A crystal with the wanted maximum zone-centre phonon frequency without LO shift among crystals that contain copper

This search covers 15 crystals that contain copper. The aim is a maximum zone-centre phonon frequency without LO shift of 632.2 cm⁻¹, within 20.0 cm⁻¹, calculated with PBEsol in VASP, one crystal after another. Below, the table gives each candidate with its mean nearest-neighbour distance from earlier calculations.

| candidate | structure | mean nearest-neighbour distance (Å) |
|---|---|---|
| CuMo | P4/mmm | 2.56 |
| ZrCuPb2 | P4/nmm | 2.86 |
| ZrNi4Cu | F-43m | 2.47 |
| CuAuIBr | Pmm2 | 2.55 |
| InCu2Sn | P-6m2 | 2.59 |
| TiCu3 | Fm-3m | 2.53 |
| CuInS2 | P-4m2 | 2.34 |
| CuI | wurtzite | 2.57 |
| AlCuPt | half-Heusler | 2.46 |
| Cu4SO | P-43m | 1.88 |
| Ti2CuAu | P4mm | 2.66 |
| LuMgCuAs2 | P3m1 | 2.57 |
| AlCoCuRh | F-43m | 2.50 |
| LiCuO2 | C2/m | 1.90 |
| Al3CuPtRh | P4mm | 2.59 |

Within crystals that contain copper, earlier results show that a larger mean nearest-neighbour distance mostly means a lower maximum zone-centre phonon frequency without LO shift. The search relies on this rule for these crystals only. Starting candidate CuAuIBr. Result: 153.5 cm⁻¹. The result lies below the target. Next is LiCuO2, whose mean nearest-neighbour distance is smaller (1.90 Å), and it yields 642.2 cm⁻¹. This is the crystal we want, and the search ends.